Finding the biaxial strain in its plane that gives TaNbPdS6 (single layer) a chosen mean nearest-neighbour distance

This search uses SevenNet-0 in SevenNet 0.13.0 to find the biaxial strain in its plane at which TaNbPdS6 (single layer) reaches a mean nearest-neighbour distance of 2.4293 Å within 0.0010 Å. The available settings are 0, +1, +2 and +4 %. Any answer therefore has to be one of these values.

The first run, at 0 %, gives 2.4241 Å.

The result so far is too low. Since stretching a crystal usually moves its atoms apart, the next setting should lie on the side that corrects this, so we ran +1 %, which gave 2.4289 Å.

That is close enough to the target of 2.4293 Å, and no further runs were needed. In total the search took two runs.